At what pressure does the lattice parameter a of AlIn3Cu4O8 (P2/m) come to 5.50 Å, within 0.01 Å? This is settled by calculations with r2SCAN in VASP. Runs could be performed at 0, 2, 4 and 6 GPa and at no other settings.

The initial run at 6 GPa yields 5.47 Å. Since pressure usually shortens the lattice parameters and the present value is too low, 2 GPa is the natural next setting. It yields 5.53 Å.

Drawn through the last two runs, a straight line meets the target at about 4.0 GPa. The next run is at 4 GPa, the nearest setting, and gives 5.50 Å. This falls within the tolerance, which concludes the search.